We want the pressure at which MgGeO3 (P4mm) has a lattice parameter a of 3.478 Å. A tolerance of 0.001 Å is allowed. The runs use revPBE+D3(BJ) in Quantum ESPRESSO 7.5. The setting is limited to a fixed set. It can take 0, 0.5, 1 and 1.5 GPa, and nothing in between.

First run: 0 GPa. Result: 3.490 Å.

We try 0.5 GPa next, because the value is too high and pressure usually shortens the lattice parameters. The run gives 3.486 Å.

A straight line through the last two runs reaches the target at about 1.50 GPa. The nearest available setting is 1.5 GPa. It gives 3.478 Å.

That is close enough to 3.478 Å. We stop here.